**Which share of V replaced by Cr brings V3Si (Pm-3n) to the wanted volume per atom**

I searched for the share of V replaced by Cr at which the volume per atom of V3Si (Pm-3n) is 12.6 Å³, give or take 0.1 Å³, using r2SCAN in VASP 6.6.1. Keep in mind that the calculations can only be done at 0, 16.7, 50, 83.3 and 100 %.

The run at 83.3 % came first, with 11.4 Å³. It came out too low. To find out which way to go, I ran 100 % as well and got 11.2 Å³. The step moved away from the target, so the next run was at 50 %, on the other side, giving 11.9 Å³. Going by a straight line through the last two points, about 0 % should hit the target. The nearest setting, 0 %, gave 12.8 Å³. From a linear estimate through the last two runs, the target should be at about 11 %. At 16.7 %, the nearest available setting, the result was 12.5 Å³. That was close enough, so the search ended after five runs.